Which of 12 crystals of space group P4/nmm has a volume per atom of 16.0 Å³, within 0.5 Å³? The volume per atom is calculated with rev-vdW-DF2 in VASP for one candidate at a time.

The following table gives the known mean atomic mass of every candidate.

| candidate | mean atomic mass (u) |
|---|---|
| FeS | 44.0 |
| BaGeF4 | 47.7 |
| PbIF | 117.7 |
| MgSn2O3 | 51.6 |
| MgSn2Se3 | 83.1 |
| SrGeCl4 | 50.3 |
| TiCd | 80.1 |
| GeSnF4 | 44.6 |
| ZnCu2O3 | 40.1 |
| CdSn2O3 | 66.3 |
| SnS | 75.4 |
| MgSn2S3 | 59.7 |

Among crystals of space group P4/nmm, a higher mean atomic mass has mostly gone together with a larger volume per atom in earlier results, and the choice of candidates follows this trend.

1. The calculation for the first candidate, PbIF, yields 26.5 Å³.
2. Too high a result calls for a lower mean atomic mass. The choice falls on SnS, whose mean atomic mass is 75.4 u, and it gives 25.2 Å³.
3. This is too high, so a crystal with a lower mean atomic mass comes next: ZnCu2O3, with a mean atomic mass of 40.1 u. It gives 12.5 Å³.
4. A straight line through the last two results suggests a mean atomic mass near 49.8 u. SrGeCl4, at 50.3 u, is the nearest remaining candidate and yields 25.1 Å³.
5. The last two results, joined by a straight line, point to a mean atomic mass of about 42.9 u. The next candidate is FeS, whose mean atomic mass of 44.0 u comes closest, and it gives 15.9 Å³.

It is thus the crystal that was looked for.